**Search for a target mean nearest-neighbour distance among crystals that contain zirconium**

The search seeks, among 14 crystals that contain zirconium, one with a mean nearest-neighbour distance of 2.877 Å to within 0.040 Å, calculating each candidate in turn with PBEsol in VASP 6.6.1.

For each candidate the mean atomic mass is known beforehand:

```json
[
  {"candidate": "ZrNb7N8", "structure": "Cmmm", "mean atomic mass (u)": 53.35},
  {"candidate": "ZrTiSi4", "structure": "Amm2", "mean atomic mass (u)": 41.91},
  {"candidate": "ZrTaC2", "structure": "C2/m", "mean atomic mass (u)": 74.05},
  {"candidate": "BaCaZrNbO6", "structure": "Amm2", "mean atomic mass (u)": 45.75},
  {"candidate": "ZrAg", "structure": "P4/nmm", "mean atomic mass (u)": 99.55},
  {"candidate": "Ba2ZrTe4", "structure": "I4/mmm", "mean atomic mass (u)": 125.18},
  {"candidate": "ZrSiGe2O8", "structure": "P3", "mean atomic mass (u)": 32.71},
  {"candidate": "ZrSnSe4", "structure": "Cmmm", "mean atomic mass (u)": 87.64},
  {"candidate": "ZrCuMoO6", "structure": "P4_2nm", "mean atomic mass (u)": 38.52},
  {"candidate": "ZrTi2FeNi2", "structure": "P2_1/m", "mean atomic mass (u)": 60.03},
  {"candidate": "ZrMo5N6", "structure": "P-3m1", "mean atomic mass (u)": 54.58},
  {"candidate": "ZrZn3", "structure": "Cu3Au type", "mean atomic mass (u)": 71.84},
  {"candidate": "ZrSi5SnC5", "structure": "P3m1", "mean atomic mass (u)": 34.20},
  {"candidate": "Mg2ZrSiO6", "structure": "Pmm2", "mean atomic mass (u)": 26.39}
]
```

Earlier results for crystals that contain zirconium show that those with a higher mean atomic mass mostly have a larger mean nearest-neighbour distance, which guides the choice of candidates.

Calculation begins with ZrTi2FeNi2, whose mean nearest-neighbour distance is 2.488 Å. Since the value is too low, ZrSnSe4 follows, with its higher mean atomic mass of 87.64 u. The result is 2.644 Å. To raise the result, ZrAg, with a higher mean atomic mass of 99.55 u, is calculated next: 2.877 Å. This crystal is therefore the one sought, and the search ends.